From 15 crystals of space group P3m1 that contain arsenic, find one with a minimum direct gap of 1.97 eV, to within 0.06 eV. Candidates are calculated singly with G0W0@PBE in VASP. All structures come from an earlier relaxation with r2SCAN, a different method. For all candidates, the mean atomic mass is given below:

```
candidate    mean atomic mass (u)
AlGa2AsP2                    50.5
Al2Ga3InAs6                  69.0
Al2SbAs                      62.7
AlIn2As3                     80.2
Al2GaAs3                     58.1
Al3SbAs2                     58.8
GaAlAs2                      61.6
YAlAs2                       66.4
Ga2AsP                       61.3
Al2AsP                       40.0
Ga3AlAs4                     67.0
GaB2As2P                     45.4
AlGaInAs3                    72.7
AlB2As2P                     38.2
AlInAsP                      61.9
```

Among crystals of space group P3m1 that contain arsenic, a higher mean atomic mass has mostly gone with a smaller minimum direct gap in earlier results, so the search uses this as a guide.

Starting with AlIn2As3, the result is 0.77 eV.

The result lies below the target, so Al2GaAs3, whose mean atomic mass is lower at 58.1 u, is tried. It gives 1.91 eV.

The calculation for Al2GaAs3 gives 1.91 eV, which meets the target. In total, two runs were made.